Matching a wanted volume per atom within crystals of space group I-4

Question: which of 8 crystals of space group I-4 has a volume per atom of 18.1 Å³, within 0.2 Å³? The volume per atom is calculated one candidate at a time with PBEsol in VASP 6.6.1. The table lists the mean atomic mass, known beforehand, for each candidate.

| candidate | mean atomic mass (u) |
|---|---|
| Li2ZnSiSe4 | 53 |
| Cu2ZnSnS4 | 55 |
| BeTeSe4 | 75 |
| Cu2ZnSnSe4 | 78 |
| BPO4 | 18 |
| YCuCl4 | 49 |
| Na2ZnF4 | 27 |
| ZnAg2SnS4 | 66 |

Among crystals of space group I-4, a higher mean atomic mass has mostly gone with a larger volume per atom in earlier results. The search uses this to pick candidates. Starting with BeTeSe4: 23.8 Å³. Above target. Next is Li2ZnSiSe4, with a lower mean atomic mass of 53 u: 22.4 Å³. To bring the value down, Na2ZnF4 is chosen for its lower mean atomic mass (27 u). Result: 18.1 Å³. The result is close enough to 18.1 Å³, and the search ends with this crystal.